The mean nearest-neighbour distance of Nb (bcc) depends on the biaxial strain in the (001) plane. The aim is a value of 2.8956 Å, within 0.0020 Å. The runs use GFN1-xTB in tblite 0.8.0. Calculations are available only at -3, -1.5, 0 and +1.5 %.

At 0 %, the first run gives 2.9168 Å. A result that is too high calls for a change of setting. The change is chosen because stretching a crystal usually moves its atoms apart. -3 % is taken next. It yields 2.8952 Å. This value is close enough to the target. The search is complete.